Screening crystals of space group Cm for a given band gap

Using PBEsol in Quantum ESPRESSO 7.5, I calculate the band gap of one candidate at a time, looking among 12 crystals of space group Cm for a value of 2.6 eV within 0.1 eV. I start from the formation energies of the candidates, which earlier calculations provide:

```
candidate,formation energy (eV/atom)
Al2In4Sb2AsP3,-0.2102
Na2Li2VInO6,-1.9438
AlGa4P4N,-0.4161
Ga4SbAs2P,-0.2524
Zn2PbTe2Se,-0.3234
CsLiMoO4,-2.0882
GaIn3N4,-0.1441
In4SbAsP2,-0.1471
Ba2SrTi3O9,-3.2346
Ga2Se2S,-0.5872
ZnCd3Se2S2,-0.6146
Sc4Al3GaIn2N10,-1.1706
```

Within crystals of space group Cm, earlier results link a higher formation energy to a smaller band gap in most cases. I let this steer the search.

My first run is for GaIn3N4. The band gap is 0.0 eV.

Too low. I pick CsLiMoO4, with a lower formation energy of −2.0882 eV/atom, and get 4.0 eV.

Drawing a straight line through the last two points, I expect the target at a formation energy of roughly −1.4078 eV/atom. I pick Sc4Al3GaIn2N10 (−1.1706 eV/atom) and get 0.9 eV.

A linear estimate places the target at about −1.6738 eV/atom in formation energy. Among the remaining crystals, Na2Li2VInO6 (−1.9438 eV/atom) is nearest. Its result is 2.6 eV.

This is the crystal I was looking for, so the search ends here.